The mean nearest-neighbour distance of Cd4TeSe2S (Pmm2) as we varied the strain along [100] under uniaxial stress

We used VASP with r2SCAN to work out which strain along [100] under uniaxial stress gave Cd4TeSe2S (Pmm2) a mean nearest-neighbour distance of 2.631 Å, allowing 0.001 Å either way. Only the settings -3, -1.5, 0, +1.5 and +3 % are admissible for the calculations.

Our first try was at 0 %, which came out at 2.628 Å.

Since stretching a crystal usually moves its atoms apart, and our value was too low, we went to +3 % next. It came out at 2.634 Å.

A straight line through the last two runs reached the target at about +1.5 %. The nearest setting available was +1.5 %, and it gave 2.631 Å.

That landed within the tolerance, which ended the search.